Determination of the strain along [0001] under uniaxial stress giving a set volume per atom for Ti2Al3PtRu4 (R3m)

We seek the strain along [0001] under uniaxial stress that brings the volume per atom of Ti2Al3PtRu4 (R3m) to 14.01 Å³, within 0.02 Å³, using PBE calculations in Quantum ESPRESSO. The admissible settings are -3, -1.5, 0, +1.5 and +3 %, and no others.

First run, at +1.5 %: 14.20 Å³. The value so far is too high. Since stretching a crystal usually gives it more volume, the next setting is -1.5 %, on the side this indicates. It gives 14.01 Å³. This is close enough to the target, and the search ends here after two runs.